Using VASP with PBEsol, we determine the thickness of a film with (10-10) faces at which the minimum direct gap of InAs (wurtzite) comes to 1.4 eV, allowing a tolerance of 0.1 eV. Runs are limited to 3.7, 7.5, 11.2 and 14.9 Å, and no intermediate settings are available.

The first run, at 14.9 Å, gives 0.4 eV. A value that is too low at the outermost setting leaves only one direction for the search. The next run therefore used 11.2 Å, and the value obtained was 0.6 eV. Since the last step moved toward the target but fell short, the next setting is 7.5 Å, further along. The result is 0.8 eV. Moving further in the same direction, to 3.7 Å, is the next step, since the last one was right but insufficient. It gives 1.4 eV. This lies within the tolerance, and the search is complete after four runs in total.